Runs with PBEsol in the unnamed code were carried out on Sn3N4 (P6_3/m) to find the share of Sn replaced by Ge that gives a shear modulus of 63.57 GPa, within 2.00 GPa. Runs are possible at 0, 33.3, 66.7 and 83.3 % and at no other settings.

A first run was made at 33.3 %, giving 41.05 GPa.
As the value is too low and the direction could not yet be judged, a second run was carried out at 83.3 %. A value of 64.90 GPa was obtained.
The tolerance is met, so the search is ended here.